Matching a target effective hole mass within a set of crystals that contain scandium

The task is to identify which of 14 crystals that contain scandium has an effective hole mass of 0.65 mₑ, within 0.07 mₑ. The effective hole mass is calculated with PBEsol in ABINIT 10.8.3, one candidate at a time.

The candidates and their band gap, as known from earlier calculations, are given in the table below.

```json
[
  {"candidate": "Sc2AlGaO6", "structure": "P-6m2", "band gap (eV)": 3.200},
  {"candidate": "CaSc2Te2Se2", "structure": "P2/m", "band gap (eV)": 0.335},
  {"candidate": "YScAl2In2N6", "structure": "P3m1", "band gap (eV)": 1.400},
  {"candidate": "ScGaO3", "structure": "R3c", "band gap (eV)": 3.895},
  {"candidate": "Sc2GaN3", "structure": "I4/mmm", "band gap (eV)": 0.352},
  {"candidate": "LaScO3", "structure": "P3m1", "band gap (eV)": 3.539},
  {"candidate": "ScZnInO4", "structure": "R3m", "band gap (eV)": 1.769},
  {"candidate": "RbScHf2O6", "structure": "P4/mmm", "band gap (eV)": 1.616},
  {"candidate": "CaYScTe2Se2", "structure": "P2/m", "band gap (eV)": 0.467},
  {"candidate": "ScNbO4", "structure": "P-4m2", "band gap (eV)": 1.858},
  {"candidate": "Sc4GaN5", "structure": "C2/m", "band gap (eV)": 0.358},
  {"candidate": "ScInN2", "structure": "R-3m", "band gap (eV)": 1.844},
  {"candidate": "Sc2GaInO6", "structure": "P-3m1", "band gap (eV)": 2.180},
  {"candidate": "ScAlO3", "structure": "R3c", "band gap (eV)": 4.779}
]
```

For crystals that contain scandium, earlier results indicate that the effective hole mass is mostly larger where the band gap is larger. This trend is used to choose the next candidate.

1. Sc4GaN5 is calculated first. Its effective hole mass is 0.43 mₑ.
2. Since the result is too low, the search moves to a larger band gap. The candidate CaYScTe2Se2, whose band gap is 0.467 eV, gives 0.26 mₑ.
3. The result for CaYScTe2Se2 moved away from the target, contrary to the rule of thumb. The band gap is evidently not the only factor, and the search continues. As the result falls short of the target, the next candidate should have a larger band gap. YScAl2In2N6, at 1.400 eV, is chosen and yields 0.69 mₑ.

It is thus the crystal that was sought, and the search ends here.